Target elastic constant C44: candidates among crystals of space group R-3m

Among 13 crystals of space group R-3m, we look for an elastic constant C44 of 58.4 GPa within 2.0 GPa, calculating one candidate after another with SevenNet-0 in SevenNet.

Earlier calculations give the volume per atom of each candidate:

\begin{tabular}{lr}
\hline
candidate & volume per atom (Å³) \\
\hline
CuBiTe2 & 27.097 \\
LiSbF4 & 13.230 \\
Al4NiAg3 & 15.788 \\
Au4Ru & 17.098 \\
Zr2NO & 12.272 \\
CaLi4CdGe2 & 17.877 \\
YScTe2 & 27.501 \\
BaPbI2F2 & 33.583 \\
Hf5Al2C3 & 16.059 \\
BaPbS2 & 30.343 \\
Nb2Fe3Mo & 14.225 \\
Nb7Cu6 & 15.165 \\
K4LiF5 & 17.324 \\
\hline
\end{tabular}

In earlier results for crystals of space group R-3m, the volume per atom and the elastic constant C44 mostly moved in opposite directions, with a larger volume per atom matching a lower elastic constant C44. This informs which candidate comes next. We begin with BaPbI2F2, which gives 4.0 GPa. Too low. The next choice is Nb2Fe3Mo, whose volume per atom of 14.225 Å³ is smaller, and its result is 54.0 GPa. Linear estimate from the last two results: a volume per atom of about 12.521 Å³. The nearest remaining candidate, Zr2NO at 12.272 Å³, gives 58.1 GPa. This is within the tolerance, so this crystal is the one sought.